**ZrHfNb2O8 (Pm) and strain along [001] under uniaxial stress: a step-by-step search for a wanted mean nearest-neighbour distance**

Our question is at what strain along [001] under uniaxial stress the mean nearest-neighbour distance of ZrHfNb2O8 (Pm) reaches 2.0671 Å, allowing a tolerance of 0.0004 Å. To answer it, we run calculations with PBEsol in VASP 6.6.1. Only -1.5, -0.75, 0, +0.75 and +1.5 % are available as settings for the runs, and any answer must be chosen from among them.

At 0 %, the starting point of the search, the result is 2.0655 Å.

Since the result so far is too low and since stretching a crystal usually moves its atoms apart, the sensible next step is +0.75 %. Running it gives 2.0673 Å. The result lies within the tolerance, which means the search is finished. Reaching 2.0671 Å took two runs.